For HfN (rock salt), we look for the share of Hf replaced by Ti that brings the density to 13.16 g/cm³, allowing a tolerance of 0.40 g/cm³. Each run is a PBEsol calculation in VASP. Only the following settings can be computed: 0, 25, 50, 75 and 100 %.

Our starting point is 25 %. There the result is 12.16 g/cm³.

We are too low so far, but one point alone does not show the direction. A run at 0 % gives 14.12 g/cm³.

At this point the search stops. The results for 0 % and 25 %, two adjacent settings, enclose the target of 13.16 g/cm³, but neither is within the tolerance, and no setting lies between them. Of the two, 0 % comes closest with 14.12 g/cm³. Interpolating linearly, one would expect the target near 12 %.